The objective was a mean nearest-neighbour distance of 2.5730 Å (tolerance 0.0020 Å) for ScTaS2 (P-3m1), adjusted through the biaxial strain in the (11-20) plane. Runs were done in SIESTA 5.4.2 with PBE. Runs were restricted to 0, +1.5, +3 and +4.5 %.

Run one was done at +4.5 % and gave 2.6058 Å. Because stretching a crystal usually moves its atoms apart, and because the value so far was too high, the search continued with +1.5 %. This run gave 2.5736 Å. This was within the tolerance, and the search ended after two runs.